Matching a target band gap among crystals that contain zinc

Which of 9 crystals that contain zinc had a band gap of 0.514 eV, to within 0.100 eV, was determined by calculating one candidate at a time with HSEsol in the unnamed code. Structural relaxation had been carried out earlier with a different method, PBE.

The candidates and their known values of mean atomic mass were as follows.

| candidate | mean atomic mass (u) |
|---|---|
| Zn2Ge2As3P (C2) | 66.47 |
| MgZnSiGeO6 (R3) | 28.64 |
| ZnGa2O4 (spinel) | 38.40 |
| Zn2Ge2AsP3 (C2) | 55.48 |
| Zn2NiO3 (P-3m1) | 39.57 |
| ZnSnO3 (C2/m) | 46.42 |
| HgZnTe2 (R3m) | 130.29 |
| ScZn2Ga3O8 (R-3m) | 36.63 |
| ZnPtF6 (R-3) | 46.81 |

Since earlier results for crystals that contain zinc had mostly paired a higher mean atomic mass with a smaller band gap, this relation was used to pick the next candidate.

The first candidate, Zn2NiO3, gave a band gap of 2.698 eV. A result that high called for a higher mean atomic mass. The next candidate, Zn2Ge2As3P, with a mean atomic mass of 66.47 u, gave 0.986 eV. Since the value was above the target, the search moved to a higher mean atomic mass with HgZnTe2, at 130.29 u, which gave 0.575 eV. With this result, the crystal that had been sought was found after three runs.